Finding the pressure that gives Sr3ZrTi2O9 (P4/mmm) a chosen volume per atom

This example asks at which pressure the volume per atom of Sr3ZrTi2O9 (P4/mmm) equals 12.89 Å³, to within 0.03 Å³. We answer it by calculations in Quantum ESPRESSO 7.5 with PBE. Calculations are available only at the following settings: 0, 2, 4 and 8 GPa.

The search begins at 0 GPa, where the result is 13.04 Å³. The value so far is too high. Since pressure lowers the volume per atom, the next setting should lie on the side this indicates, so we try 4 GPa. It gives 12.74 Å³. A straight line through the last two runs reaches the target at about 2.0 GPa. The nearest available setting is 2 GPa, which gives 12.88 Å³. The search therefore ends after three runs, since the result is within the tolerance.